Using PET-MAD-S 1.6 in UPET 0.3.1, we look for the strain along [111] under uniaxial stress that brings the transverse strain of BaZrO3 (cubic perovskite) to 0.347 %, within 0.060 %. Here the calculation accepts only a few settings, namely -2.4, -1.2, +1.2 and +2.4 %.

Our first setting is -2.4 %. It gives 0.636 %. The last value is too high, and a crystal that is stretched in one direction usually shrinks across it. So we step to +1.2 %, where the calculation returns -0.311 %. The last two runs, joined by a straight line, put the target at about -1.3 %. We take -1.2 % as the nearest setting and find 0.315 %. That value lies close enough to the target, 0.347 %, and we stop after three runs.